### Selecting among sheets that contain sodium a crystal with a chosen band gap

Our question is which of 10 sheets that contain sodium has a band gap equal to 1.02 eV, within a tolerance of 0.10 eV. We answer it by calculating one candidate at a time, with PBEsol in Quantum ESPRESSO 7.5. We start from earlier calculations, which provide the mean nearest-neighbour distance of each candidate. The following table summarizes them.

| candidate | mean nearest-neighbour distance (Å) |
|---|---|
| NaBiCl4 | 2.714 |
| Na2IBr | 2.915 |
| NaScI4 | 2.900 |
| NaAgBi2Cl8 | 2.698 |
| NaGaI4 | 2.823 |
| NaAlI4 | 2.804 |
| Na2O | 2.285 |
| NaGaSeS | 2.569 |
| NaF2 | 2.094 |
| NaInI4 | 2.938 |

Earlier results for sheets that contain sodium show that those with a larger mean nearest-neighbour distance mostly have a larger band gap. We use this trend to guide our choice. Our starting candidate is Na2IBr, whose band gap is found to be 4.13 eV. Because this is too high, the next run is for Na2O, a crystal with a smaller mean nearest-neighbour distance (2.285 Å). It yields 1.05 eV. This completes the search: Na2O reaches 1.05 eV, which meets the target. It took two runs in all.